# Tuning the lattice parameter a of WMoO6 (P4/mmm) by pressure

Question: at which pressure does the lattice parameter a of WMoO6 (P4/mmm) reach 3.728 Å, within 0.004 Å? Calculations with PBEsol in VASP 6.6.1 are used to answer it. Runs are available only at 0, 5, 10 and 15 GPa.

At 0 GPa, the starting point, the result is 3.800 Å. The value so far is too high. Since pressure usually shortens the lattice parameters, the next run moves to 5 GPa, which gives 3.774 Å. From the last two points, a linear estimate places the target at about 13.8 GPa. The run at 15 GPa, the closest setting, returns 3.729 Å. The result meets the target (3.728 Å) within tolerance. Search complete.

Below is the complete list of runs, kept in the order they were performed.

| pressure (GPa) | a (Å) |
|---|---|
| 0 | 3.800 |
| 5 | 3.774 |
| 15 | 3.729 |